The task is to find, among 16 films with (100) faces that contain oxygen, one whose ionisation energy equals 9.951 eV to within 0.200 eV. Candidates are calculated one after another with HSE06@PBE, using GPAW 26.7.0. The geometries were not optimised in these calculations but taken from an earlier relaxation with PBEsol. The following table gives the band gap for every candidate, taken from earlier calculations.

| candidate | crystal structure | film | band gap (eV) |
|---|---|---|---|
| CdSO4(100) | Pmn2_1 | 13.0 Å | 4.90 |
| Ba2CaB2O6(100) | C2/m | 4.2 Å | 3.73 |
| LaNbSi2O8(100) | I-4m2 | 6.9 Å | 4.54 |
| Mg10Zn3Sn2O15(100) | – | 13 Å, Sn at the surface | 2.46 |
| GeO2(100) | rutile | 4.4 Å | 4.34 |
| RbTlO(100) | P4/nmm | 7.6 Å | 1.35 |
| Mg4ZnO5(100) | – | 13 Å, Mg at the surface | 1.78 |
| AlPO4(100) | I-4 | 7.6 Å | 5.60 |
| ZnCdO2(100) | Pmn2_1 | 10.2 Å | 2.16 |
| Hf2SO3(100) | – | 10 Å, S at the surface | 2.63 |
| MgAs2O6(100) | P4_2/mnm | 6.7 Å | 3.90 |
| Nb2O5(100) | C2/m | 12.9 Å | 3.38 |
| Ta2O5(100) | Pmmn | 3.8 Å | 4.83 |
| Ca4SbPO(100) | I4mm | 9.1 Å | 0.71 |
| NbNO(100) | I4_1md | 3.9 Å | 3.29 |
| TaNO(100) | C2/m | 12.4 Å | 3.65 |

The choice of candidates is guided by a trend seen in earlier results for films with (100) faces that contain oxygen, in which a larger band gap is mostly accompanied by a higher ionisation energy.

Calculated first, NbNO(100) has an ionisation energy of 7.525 eV.

The result falls short of the target, and the search turns to a larger band gap. The choice is CdSO4(100), at 4.90 eV, which yields 9.016 eV.

The last result lies below the target, which points to a crystal with a larger band gap. AlPO4(100), at 5.60 eV, produces 9.775 eV.

This is the crystal the search was meant to find, and it took three runs to reach it.